# Finding the right biaxial strain in the (001) plane for the mean nearest-neighbour distance of KMgF3 (cubic perovskite)

The aim was a mean nearest-neighbour distance of 2.1733 Å for KMgF3 (cubic perovskite), within 0.0006 Å, by adjusting the biaxial strain in the (001) plane. All runs were PET-OMAD-S calculations in UPET 0.3.1. I should mention that I'm limited to 0, +0.8, +1.6 and +2.4 %, and runs at any other setting aren't possible.

The first run, at 0 %, gave 2.1611 Å. So far the value had come out too low. As stretching a crystal usually moves its atoms apart, the sensible next step was +0.8 %, and that run gave 2.1650 Å. A linear estimate from the last two points puts the target at roughly +2.50 %, so the next run was at +2.4 %, the closest available setting, giving 2.1733 Å. That falls within the tolerance, so no further runs were needed.